This search looks through 14 crystals that contain potassium for a formation energy of −1.35 eV/atom, within 0.09 eV/atom. I ran PBEsol calculations in VASP 6.6.1 for one candidate after another. For each candidate, the volume per atom from earlier calculations is as follows.

| candidate | volume per atom (Å³) |
|---|---|
| K3Bi2 (C2/c) | 40.273 |
| K2H4BrCl5O2 (P1) | 24.506 |
| Cs3KP2O6F2 (Pmn2_1) | 19.274 |
| KMg4As2P (P4/mmm) | 24.307 |
| KLaSb (Imm2) | 34.767 |
| K2NaN9 (C2/m) | 18.044 |
| K2AgMoBr6 (Fm-3m) | 30.070 |
| KNaHf4Bi2O12 (Pmm2) | 13.850 |
| RbKNaInCl6 (F-43m) | 27.874 |
| K2TeCl6 (P2_1/c) | 29.493 |
| KLiTaNbO6 (C2) | 13.727 |
| RbK2Ta3B2O12 (Amm2) | 13.224 |
| K3TaNb2O9 (Amm2) | 12.769 |
| KTi2BiO6 (Pmm2) | 12.643 |

I guide the choice by a trend seen in earlier results for crystals that contain potassium: those with a larger volume per atom mostly have a higher formation energy. Starting candidate: KLaSb, result −0.49 eV/atom. To bring the value down, I picked RbKNaInCl6, with a smaller volume per atom (27.874 Å³), and got −1.65 eV/atom. A straight line through the last two results puts the target at a volume per atom of about 29.657 Å³. Of the remaining candidates, K2TeCl6 comes nearest (29.493 Å³), and it gave −1.32 eV/atom. With this result inside the tolerance, I have found the crystal, after three runs.